This search covers 9 crystals that contain silicon. The goal is a band gap of 3.818 eV within 0.200 eV, and we calculate candidates one at a time using SCAN in VASP 6.6.1. We took structures that had already been relaxed with r2SCAN. We already have the mean atomic mass for all candidates, as listed below.

```
candidate,mean atomic mass (u)
WSiO4 (Pnc2),46
HfSiGe4N8 (R3m),44
Si3SnO8 (P2/m),28
Si2GeSnO8 (P3m1),31
Ti3WSi4 (Pmm2),55
Sc2Si2O7 (C2/m),23
Si4C (I-4m2),25
Si3Ge3SnC (Pm),54
Al2SiO5 (C2/c),20
```

Earlier results for crystals that contain silicon show that those with a higher mean atomic mass mostly have a smaller band gap, which helps choose where to look next.

1. To start, we calculate Si2GeSnO8 and get 3.233 eV.
2. Too low a value calls for a lower mean atomic mass. The candidate Si3SnO8, with 28 u, is calculated next and gives 3.828 eV.

This is the crystal we were looking for, so the search stops here.